Which of 8 crystals of space group R3m that contain carbon has a maximum zone-centre phonon frequency without LO shift of 661.02 cm⁻¹, within 10.00 cm⁻¹? We calculate the maximum zone-centre phonon frequency without LO shift candidate by candidate with PET-OMAD-S in UPET 0.3.1.

The mean atomic mass is already known for every candidate. The table lists it:

```
candidate  mean atomic mass (u)
Zr3HfWC5                     70
NaCNO                        16
ZrHf3CN3                     85
TaNbC2                       74
TaGaGeC                      84
TaAlSiC                      62
Si7PbC8                      31
Lu4TeSeC2                   116
```

Among crystals of space group R3m that contain carbon, a higher mean atomic mass has mostly gone together with a lower maximum zone-centre phonon frequency without LO shift in earlier results, and the search makes use of this.

1. For Zr3HfWC5, the first candidate, we obtain a maximum zone-centre phonon frequency without LO shift of 691.78 cm⁻¹.
2. Too high. Next comes TaNbC2, with a higher mean atomic mass of 74 u. We obtain 654.48 cm⁻¹.

This crystal is the one the search looks for, and the search ends after two runs.